# Adjusting strain along [11-20] under uniaxial stress to reach a chosen mean nearest-neighbour distance for Ta3Nb3V2N8 (P3m1)

Aim: find the strain along [11-20] under uniaxial stress at which Ta3Nb3V2N8 (P3m1) has a mean nearest-neighbour distance of 2.160 Å, within 0.001 Å. The runs use PBEsol in VASP. Runs can only be done at -3, -2, -1 and 0 %. Nothing in between is available.

We begin at 0 %, which gives 2.166 Å.

Current result too high. Physically, stretching a crystal usually moves its atoms apart. That points towards -1 %, which returns 2.160 Å.

That is within the tolerance of the target, so the search stops here after two runs.